We look for a crystal among 10 crystals of space group P2_1/m whose longitudinal speed of sound is 4.501 km/s, to within 0.200 km/s. Each candidate is calculated in turn, using PBE in the unnamed code.

For each candidate, the volume per atom is already available from earlier calculations. These values are collected in the following table.

| candidate | volume per atom (Å³) |
|---|---|
| Y2Si2O7 | 13.19 |
| BeAlGaO4 | 11.10 |
| HfTi2N3 | 10.38 |
| Sb2Te2Se | 33.12 |
| BeAl2O4 | 10.58 |
| Sb2Te2S | 33.03 |
| NiPd2IrGe2 | 14.94 |
| Y2O3 | 13.93 |
| Ba2Cd2BiAsF2 | 25.81 |
| Ni3PdSi4 | 12.96 |

The choice of candidates follows a trend seen in earlier results for crystals of space group P2_1/m. In these, a larger volume per atom usually comes with a lower longitudinal speed of sound. The calculation for Ni3PdSi4 comes first. It yields 6.404 km/s. The value is above the target. The next candidate needs a larger volume per atom. NiPd2IrGe2 has 14.94 Å³ and gives 4.408 km/s. This is the crystal that was looked for. No further candidates need to be checked.